Crystals of four elements: selection by longitudinal speed of sound

Candidates: 12 crystals of four elements. Target longitudinal speed of sound 6.7 km/s ± 0.2 km/s. One calculation per candidate, PBEsol, GPAW 26.7.0. Known values of volume per atom from previous calculations, per candidate:

```
candidate   structure  volume per atom (Å³)
ZnHg2Te2S        P3m1                29.079
Mg2HgTe2S        P3m1                29.922
Hf2GeSnO8        P2/m                11.705
HfInFeCo        F-43m                14.523
MgZnGe2O6          R3                 9.894
Rb2NaYCl6       Fm-3m                29.311
WMoPb2O8          I-4                14.677
ZnCdSn2As4        I-4                26.403
MgZnCd2S4        P3m1                22.750
B4SbAsP2         Pmm2                13.453
Al2InAsP2          Cm                22.762
AlIn2Sb2P          Cm                29.159
```

Guide for the search: in earlier results for crystals of four elements, longitudinal speed of sound mostly falls as volume per atom rises, a larger volume per atom going with a lower longitudinal speed of sound.

Run 1, ZnHg2Te2S: longitudinal speed of sound 3.1 km/s.

To bring the result up, Hf2GeSnO8 is calculated next, with a smaller volume per atom of 11.705 Å³. It gives 6.7 km/s.

Accepted as the crystal looked for. Total: two runs.